## Strain along [0001] under uniaxial stress required for a target density in Cs2TiF6 (P-3m1)

This memo describes a search for the strain along [0001] under uniaxial stress at which Cs2TiF6 (P-3m1) has a density of 4.27 g/cm³, within 0.01 g/cm³. Each run is a calculation with PBEsol in GPAW. Only the settings 0, +1.2, +2.4 and +3.6 % can be used for the calculations.

The first run, at 0 %, gives 4.36 g/cm³.

With the result too high, the choice of the next setting follows from the fact that stretching a crystal usually lowers its density. Running +2.4 % gives 4.30 g/cm³.

A straight line through the last two runs reaches the target at about +3.6 %. The nearest available setting is +3.6 %, which gives 4.27 g/cm³.

With this result inside the tolerance, the search for 4.27 g/cm³ is complete after three runs.

For reference, all runs are collected in the following table in the order they were made.

| strain (%) | density (g/cm³) |
|---|---|
| 0 | 4.36 |
| 2.4 | 4.30 |
| 3.6 | 4.27 |